# Screening indium-doped crystals for a specified change in volume per atom

One candidate at a time, the change in volume per atom of 12 indium-doped crystals is calculated with r2SCAN in VASP 6.6.1 until one comes to 4.731 %, within 0.200 %.

Previously calculated distance to the site's neighbours for each candidate:

| candidate | crystal structure | defect | mean distance to neighbours (Å) |
|---|---|---|---|
| Si7Ge9 | P3m1 | In-doped, cell of 48 atoms | 2.556 |
| Si5GeN8 | Pm | In-doped, cell of 28 atoms | 2.022 |
| Al3CuAg | P3m1 | In-doped, cell of 30 atoms | 2.890 |
| Si3Ge2SnN8 | C2 | In-doped, cell of 28 atoms | 2.095 |
| MgCdHgS3 | P3m1 | In-doped, cell of 24 atoms | 2.504 |
| W2MoSi6 | Fmmm | In-doped, cell of 27 atoms | 2.704 |
| Si5Ge7 | Cm | In-doped, cell of 36 atoms | 2.536 |
| AlBN2 | P-4m2 | In-doped, cell of 32 atoms | 2.033 |
| CaMgFeH6 | F-43m | In-doped, cell of 36 atoms | 1.904 |
| CdS | wurtzite | In-doped, cell of 36 atoms | 2.559 |
| TaSiC2 | P3m1 | In-doped, cell of 36 atoms | 2.220 |
| Zn2Al3GaO8 | R-3m | In-doped, cell of 28 atoms | 2.090 |

The choice follows a trend seen in earlier results for indium-doped crystals: where the distance to the site's neighbours is larger, the change in volume per atom is mostly smaller.

Starting with In-doped AlBN2 gives a change in volume per atom of 3.042 %. The value is below the target, so In-doped CaMgFeH6 comes next. Its distance to the site's neighbours, 1.904 Å, is smaller, and its result is 8.140 %. The straight line through the last two results reaches the target at a distance to the site's neighbours of about 1.990 Å, and In-doped Si5GeN8 (2.022 Å) is closest among those left. It gives 4.869 %. The target value 4.731 % is met by this crystal, and the search stops.